A search of crystals that contain sulfur by minimum direct gap

There are 10 crystals that contain sulfur to choose from. The target is a minimum direct gap of 1.3 eV, with a tolerance of 0.1 eV. The candidates are calculated one after another with SCAN in VASP. The crystal structures had been relaxed with r2SCAN before these calculations.

The mean atomic mass does not need to be calculated. The table lists it for every candidate.

```
candidate         mean atomic mass (u)
CsCuMoS4 (F-43m)                 60.09
Mg4TeS3 (Pm)                     40.12
Mg2SeS (Cm)                      39.91
Zn2PbS3 (P-3m1)                  72.36
Zn2Cd3HgS6 (Cm)                  71.75
Zn3SeS2 (Cm)                     56.54
KScTeS (Pmm2)                    60.93
NaCuH2S2 (Pm)                    25.45
TaCuS3 (Pnma)                    68.14
MgCd2S3 (Imm2)                   57.55
```

Earlier results for crystals that contain sulfur show a trend. Those with a higher mean atomic mass mostly have a smaller minimum direct gap. We use this to guide the choice. First, Zn3SeS2 is calculated. The result is 2.2 eV. This result is too high. So the next candidate should have a higher mean atomic mass. I chose Zn2PbS3, with a mean atomic mass of 72.36 u. It gives 1.3 eV. The result lies within the tolerance. This crystal is the answer, found after two runs.